## Finding the pressure that gives NbWMoSi6 (Imm2) the wanted density

We want to find the pressure at which NbWMoSi6 (Imm2) has a density of 7.42 g/cm³, give or take 0.01 g/cm³. To find it, we run MACE-MPA-0 in MACE. The set of possible runs is limited to 0, 2, 4 and 8 GPa.

Starting at 0 GPa, the result is 7.20 g/cm³.

The current value is too low. It is known that pressure raises the density. Following that, the next setting is 4 GPa, with a result of 7.31 g/cm³.

A straight line through the last two results hits the target at roughly 8.0 GPa. The nearest setting to that is 8 GPa, which gives 7.42 g/cm³.

So the result falls within the tolerance, and the search is finished after three runs.